We look for the share of Al replaced by Ga that brings the Debye temperature of AlN (wurtzite) to 669 K, within 20 K, calculating each setting with r2SCAN in VASP. Only the settings 0, 25, 50, 75 and 100 % are available, so the search is limited to these values.

The search opens with a run at 25 %, which gives 844 K.

That is too high. One run does not show which way to go, so a second run follows at 75 %. It gives 683 K.

The result matches the target within the tolerance, so we stop here.